Looking among crystals that contain strontium for one with the wanted bulk modulus

We want to find, among 14 crystals that contain strontium, one with a bulk modulus of 79.3 GPa, give or take 2.0 GPa. I calculate the bulk modulus with PET-MAD-S 1.6 in UPET 0.3.1 for one candidate after the other. Here is the mean nearest-neighbour distance of each candidate, as known from earlier calculations:

<table>
<tr><th>candidate</th><th>structure</th><th>mean nearest-neighbour distance (Å)</th></tr>
<tr><td>SrMg2Sb2</td><td>P-3m1</td><td>2.9769</td></tr>
<tr><td>SrHgN</td><td>P4_2/mmc</td><td>2.3573</td></tr>
<tr><td>Sr2BiH</td><td>P4/mmm</td><td>2.8453</td></tr>
<tr><td>SrPdP</td><td>P6_3/mmc</td><td>2.6865</td></tr>
<tr><td>Sr2LiPt</td><td>R3m</td><td>2.8868</td></tr>
<tr><td>Sr2LiInSb2</td><td>Pmn2_1</td><td>3.0470</td></tr>
<tr><td>SrAl2GaSi</td><td>P-3m1</td><td>2.6887</td></tr>
<tr><td>KSr2AsBr2</td><td>P-6m2</td><td>3.2057</td></tr>
<tr><td>NaSrSb</td><td>P-62m</td><td>3.2513</td></tr>
<tr><td>SrAgSeBr</td><td>P4/nmm</td><td>2.9292</td></tr>
<tr><td>Ba2SrPt3Sb3</td><td>R32</td><td>2.9299</td></tr>
<tr><td>Sr4H7F</td><td>P-43m</td><td>2.5179</td></tr>
<tr><td>SrTiZn6Ge3</td><td>P-6</td><td>2.5958</td></tr>
<tr><td>SrHgF3</td><td>R3c</td><td>2.4308</td></tr>
</table>

For crystals that contain strontium, earlier results suggest that the mean nearest-neighbour distance and the bulk modulus mostly move in opposite directions: a larger mean nearest-neighbour distance tends to mean a lower bulk modulus. I chose the candidates with this in mind.

1. The first candidate was SrPdP, with a bulk modulus of 75.8 GPa.
2. Too low, so the search moved to a smaller mean nearest-neighbour distance. The next candidate, SrTiZn6Ge3 with 2.5958 Å, gave 78.4 GPa.

That matches the target of 79.3 GPa within the tolerance, so this is the crystal I was looking for. It took two runs to find it.